**Tuning the lattice parameter b of NbPSe (Immm) by share of Se replaced by S**

We seek the share of Se replaced by S that brings the lattice parameter b of NbPSe (Immm) to 11.875 Å. The tolerance is 0.030 Å. Calculations use PBEsol in the unnamed plane-wave code. Calculations are available only at 0, 25, 50, 75 and 100 %.

The search begins at 75 %, with a result of 12.004 Å. The result is too high. To find the direction, we run at 100 % and obtain 11.891 Å. This is within the tolerance of the target, so the search stops.